# Volume per atom of In6TeSe4S (Cm) as a function of biaxial strain in the (001) plane

Target: a volume per atom of 26.611 Å³ for In6TeSe4S (Cm), to within 0.020 Å³. Variable: biaxial strain in the (001) plane. Calculations: PBE+D3(BJ), VASP. Calculations are available only at -3.6, -2.4, -1.2 and 0 %.

The search begins at 0 % with a result of 26.414 Å³. The value from the first run, taken at the outermost setting, was too low. This left one side of the range open, and -2.4 % was tried next, with the result 26.601 Å³. This meets the target within the tolerance. No further runs were made.